This search finds the strain along [001] under uniaxial stress that gives TaWSe4 (Pmmn) a density of 9.106 g/cm³, within 0.009 g/cm³. Each run is a PBE+D3(BJ) calculation in VASP. Only the settings -1, 0, +1 and +2 % can be computed.

Run one, at -1 %: 9.223 g/cm³.

The value so far is too high. Since stretching a crystal usually lowers its density, the next run uses 0 %, which gives 9.164 g/cm³.

A straight line through the last two runs reaches the target at about +1.0 %. The nearest available setting, +1 %, gives 9.102 g/cm³.

That result meets the target of 9.106 g/cm³ within the tolerance. The search stops after three runs.